Search for the pressure at which Sr2HfSnO6 (C2/m) reaches a given mean nearest-neighbour distance

The search looks for the pressure that brings the mean nearest-neighbour distance of Sr2HfSnO6 (C2/m) to 2.17 Å within 0.01 Å, using MACE-MPA-0 calculations in MACE 0.3.16. Calculations can be run at 0, 4, 8 and 12 GPa and at no other settings.

A first run at 8 GPa yields 2.14 Å.

With the value too low, the search moves toward 0 GPa because pressure usually brings the atoms closer together. That run gives 2.17 Å. That is close enough to 2.17 Å, and no further runs are made.